Goal of this search: a lattice parameter b of 3.660 Å for Si (C2/m), with a tolerance of 0.070 Å. The setting varied is share of Si replaced by C. Calculations use PET-OMAD-S in UPET. For this search, the available settings are 0, 12.5, 50, 75 and 100 %. Values in between cannot be calculated.

The search begins at 50 %, with a result of 3.091 Å. This falls short of the target. A single point cannot show the way. At 75 %, the second run gives 2.870 Å.

That step went the wrong way. So 12.5 %, on the other side, comes next. It gives 3.624 Å. Close enough. The target of 3.660 Å is reached, and the search ends after three runs.

Here are the runs, in the order in which they were carried out.

| share replaced (%) | b (Å) |
|---|---|
| 50 | 3.091 |
| 75 | 2.870 |
| 12.5 | 3.624 |